**Effective electron mass of SO2 (Aea2) as a function of pressure**

The target is an effective electron mass of 1.96 mₑ for SO2 (Aea2), with a tolerance of 0.07 mₑ. The setting varied is pressure, and each point is calculated with r2SCAN in VASP 6.6.1. All structures were taken from an earlier relaxation with HSE06+D3. Runs are restricted to 0, 1.5, 3 and 6 GPa, with no intermediate settings possible.

We start at 0 GPa and obtain 2.99 mₑ. Too high a value from the first run, made at the outermost setting, leaves one side to search. Running 1.5 GPa next yields 2.29 mₑ. The last step went the right way but not far enough. Going further, to 3 GPa, gives 1.97 mₑ. This is within the tolerance, so the search ends after three runs.